At which share of Cl replaced by Br does the band gap of Cs2SnCl6 (Fm-3m) reach 1.459 eV, within 0.040 eV? This was determined by PBEsol calculations in VASP. The setting may take the values 0, 33.3, 66.7, 83.3 and 100 % and no others.

Starting at 83.3 %, the calculation returns 1.347 eV.

As the value falls short of the target and the direction is not yet known, the next run is placed at 33.3 %. It gives 1.960 eV.

From a linear estimate based on the last two runs, about 74 % is expected to give the target. The calculation is therefore run at 66.7 % and returns 1.435 eV.

The result is within the tolerance, so no further runs are needed. The search required three runs in total.